**Screening crystals that contain cadmium for a target mean nearest-neighbour distance**

This search covers 11 crystals that contain cadmium. The target is a mean nearest-neighbour distance of 2.7325 Å, within 0.0200 Å. PW91 calculations in GPAW 26.7.0 are run for one candidate at a time.

For every candidate, the mean atomic mass is known in advance. It is listed below.

```json
[
  {"candidate": "Zn3CdSe4 (Amm2)", "mean atomic mass (u)": 78.1},
  {"candidate": "Sc2CdO4 (spinel)", "mean atomic mass (u)": 38.0},
  {"candidate": "SrCdF4 (P4/mmm)", "mean atomic mass (u)": 46.0},
  {"candidate": "ZnCd3Se4 (P3m1)", "mean atomic mass (u)": 89.8},
  {"candidate": "ZnCdTe2 (P-4m2)", "mean atomic mass (u)": 108.2},
  {"candidate": "In2CdO4 (spinel)", "mean atomic mass (u)": 58.0},
  {"candidate": "Cd2SeS (P3m1)", "mean atomic mass (u)": 84.0},
  {"candidate": "Cd2TeSe (P-4m2)", "mean atomic mass (u)": 107.8},
  {"candidate": "CdS (zinc blende)", "mean atomic mass (u)": 72.2},
  {"candidate": "Zn3CdO4 (Amm2)", "mean atomic mass (u)": 46.6},
  {"candidate": "ZnCd3S4 (P3m1)", "mean atomic mass (u)": 66.4}
]
```

The choice of candidates follows a trend seen in earlier results for crystals that contain cadmium. In these, a higher mean atomic mass usually comes with a larger mean nearest-neighbour distance.

The search begins with SrCdF4, which gives a mean nearest-neighbour distance of 2.4207 Å. The result falls short of the target. So we choose Zn3CdSe4, whose mean atomic mass is higher at 78.1 u. Its result is 2.4922 Å. The target is higher than this result. A candidate with a higher mean atomic mass is therefore chosen. Cd2TeSe, at 107.8 u, gives 2.7347 Å. This crystal meets the requirement. The search ends after three runs.